Target: maximum zone-centre phonon frequency without LO shift = 124.6 cm⁻¹ ± 20.0 cm⁻¹. Candidates: 10 crystals of space group R-3m. Method: PBEsol in VASP 6.6.1, one candidate per run.

Earlier calculations give the following values of volume per atom for the candidates.

\begin{tabular}{lr}
\hline
candidate & volume per atom (Å³) \\
\hline
Ti2Ni3S2 & 13.01 \\
V2GaC & 11.72 \\
Ta2Al3Co & 14.41 \\
Ge3SnTe4 & 27.01 \\
SrHgO2 & 20.07 \\
NaP3 & 30.43 \\
AgBiTe2 & 28.13 \\
Pb2TeSe & 30.83 \\
Ta2Mo3 & 16.18 \\
Si5SnN8 & 9.10 \\
\hline
\end{tabular}

Rule from earlier results, limited to crystals of space group R-3m: a larger volume per atom mostly goes with a lower maximum zone-centre phonon frequency without LO shift. This rule guides the choice.

The first run, on Ge3SnTe4, yields 159.0 cm⁻¹.

The value is above the target, which calls for a larger volume per atom. AgBiTe2, at 28.13 Å³, gives 117.1 cm⁻¹.

This is the crystal sought. The search is complete after two runs.